Calculations with MEAM, performed in LAMMPS 22 Jul 2025, are used to find the biaxial strain in the (110) plane at which TiN (rock salt) has a maximum zone-centre phonon frequency without LO shift of 592.0 cm⁻¹, allowing a deviation of 2.0 cm⁻¹. Calculations are available only at the settings -1.5, -0.75, 0, +0.75 and +1.5 %.

A first calculation at -0.75 % gives a value of 568.1 cm⁻¹. This is too low. A single run does not show which way the setting should move, so a second run is made at +0.75 %. It gives 544.3 cm⁻¹. A straight line fitted to the previous two runs crosses the target at about -2.26 %. The next calculation uses the closest available setting, -1.5 %, and yields 592.5 cm⁻¹. This is close enough to the target of 592.0 cm⁻¹, and the search stops.